This entry follows a search among 11 crystals of three elements for a density of 5.67 g/cm³, to within 0.40 g/cm³. Each candidate was calculated in turn with PBEsol in VASP 6.6.1.

The table below gives the mean atomic mass of each candidate, which is known beforehand.

| candidate | structure | mean atomic mass (u) |
|---|---|---|
| Ti3SnO8 | P3m1 | 33 |
| Li7TiO6 | R3 | 14 |
| PbSb2Te4 | I-4m2 | 137 |
| MnCr2O4 | spinel | 32 |
| RbBrF6 | R-3 | 35 |
| Ag2AuSn | P3m1 | 133 |
| Ti3Ru7W3 | R3m | 108 |
| TiAlO3 | P6_3/mmc | 25 |
| PtSnS4 | Imma | 74 |
| FeCo2Pt | P-6m2 | 92 |
| Y2MgGe2 | P4/mbm | 69 |

Earlier data on crystals of three elements point the way here. Those with a higher mean atomic mass mostly show a higher density. A first calculation for RbBrF6 yields a density of 3.56 g/cm³. The value falls short, which points to a crystal with a higher mean atomic mass. Next is Y2MgGe2 (69 u), giving 5.31 g/cm³. This crystal meets the target of 5.67 g/cm³ and is the one we wanted. The search took two runs.